**Crystals of space group Cmc2_1: picking one by its minimum direct gap**

We search 13 crystals of space group Cmc2_1 for a minimum direct gap of 0.631 eV, within 0.100 eV, calculating one candidate at a time with PBE in VASP 6.6.1.

From earlier calculations we already have the volume per atom of each candidate, and we put them in a table.

| candidate | volume per atom (Å³) |
|---|---|
| CsKTe3 | 43.5 |
| SrMgF4 | 13.9 |
| ScIn2N3 | 15.6 |
| Cd3Se2S | 28.5 |
| LaTaO4 | 14.1 |
| SrMgH4 | 12.5 |
| TaInO4 | 13.4 |
| Al3PN2 | 13.2 |
| In2BN3 | 11.7 |
| Li4ZrS3O | 17.7 |
| Ga2InP3 | 22.6 |
| Cs2S3 | 36.9 |
| MgCd2O3 | 15.3 |

For crystals of space group Cmc2_1, earlier results tell us something useful: when the volume per atom is larger, the minimum direct gap is mostly smaller. So we let the volume per atom steer the search.

Our first calculation, for Ga2InP3, gives a minimum direct gap of 1.030 eV. Since we're above the target, we try Cd3Se2S, with its larger volume per atom of 28.5 Å³. It gives 0.623 eV. So this is the crystal we are looking for, and we stop after two runs.